### Finding the biaxial strain in the (11-20) plane that gives KNbO3 (R3m) a chosen refractive index

Using PBEsol in the unnamed code, we look for the biaxial strain in the (11-20) plane that brings the refractive index of KNbO3 (R3m) to 2.381, within 0.003. You may choose only among -2, -1, 0, +1 and +2 %, since no other settings can be run.

As a starting point, we take +1 %. The result is 2.322. The result lies too low. One point alone does not show the trend, so we add a run at +2 %, which yields 2.294. The last two runs define a straight line, which crosses the target at about -1.1 %. At -1 %, the nearest available setting, the result is 2.375. The value moved toward the target, though not far enough. So we continue to -2 %, which gives 2.388. Since -2 % and -1 % are neighbours and their results bracket 2.381 without either being close enough, no setting satisfies the tolerance. We report -1 % as the closest, with 2.375, and note that linear interpolation gives about -1.5 % for the target.